The volume per atom at which C (diamond) reaches a chosen pressure

We look for the volume per atom that brings the pressure of C (diamond) to -1 GPa, allowing a deviation of 2 GPa. The runs are RPBE calculations carried out in the unnamed code. Here the available settings are 5.672, 5.777, 6.008 and 6.239 Å³, and results exist for no others.

A first calculation at 6.239 Å³ yields -28 GPa.

We know that a smaller volume means a higher pressure. With the value so far too low, this tells us to continue with 5.777 Å³, and that run yields 0 GPa.

This meets the target of -1 GPa within the tolerance, which ends the search.

Interpolating between the runs, we estimate that a value of exactly -1 GPa would lie at about 5.793 Å³.